At which share of Ge replaced by Sn does SiGe3O8 (C2/m) have a shear modulus of 118.65 GPa? Tolerance 2.00 GPa. Runs use rigid-ion Morse in LAMMPS. Settings are limited to 0, 33.3, 66.7 and 100 %. Other values cannot be run.

At 66.7 % the value is 131.66 GPa. Too high. One run does not show which way to go. Second run at 100 %: 119.75 GPa. That is within the tolerance. We stop here.